Search among crystals of two elements for a target maximum zone-centre phonon frequency without LO shift

Among 11 crystals of two elements, one with a maximum zone-centre phonon frequency without LO shift of 182.97 cm⁻¹ (tolerance 30.00 cm⁻¹) is sought. Each candidate is calculated in turn at the PBEsol level in the unnamed code.

Values of mean nearest-neighbour distance for each candidate, from earlier calculations, are listed below.

| candidate | structure | mean nearest-neighbour distance (Å) |
|---|---|---|
| BeO | wurtzite | 1.6441 |
| In2S3 | C2/m | 2.4850 |
| TaMo | CsCl type | 2.7668 |
| AlRh7 | Fm-3m | 2.6705 |
| AlAg7 | Fm-3m | 2.8560 |
| MoSi2 | Cmcm | 2.5748 |
| CoCu2 | I4/mmm | 2.4520 |
| MgCl2 | rutile | 2.4798 |
| CaSi2 | R-3m | 2.6224 |
| CaF2 | P4/mmm | 2.3666 |
| BaO2 | I4/mmm | 1.8602 |

In earlier results for crystals of two elements, mean nearest-neighbour distance and maximum zone-centre phonon frequency without LO shift mostly change in opposite directions. Candidates are chosen accordingly. The search starts with MgCl2, which gives 314.49 cm⁻¹. Above target. Next is CaSi2, with a larger mean nearest-neighbour distance (2.6224 Å). Result: 418.61 cm⁻¹. With CaSi2 the deviation increased, against the expected trend. The mean nearest-neighbour distance alone does not account for the result, so further runs follow. Since the value is above the target, TaMo is chosen next for its larger mean nearest-neighbour distance of 2.7668 Å. It yields 229.03 cm⁻¹. Fitting a straight line to the last two points, the target corresponds to a mean nearest-neighbour distance near 2.8019 Å. AlAg7, at 2.8560 Å, is the nearest candidate left and yields 198.43 cm⁻¹. The result matches the target, which identifies this crystal as the one sought and ends the search.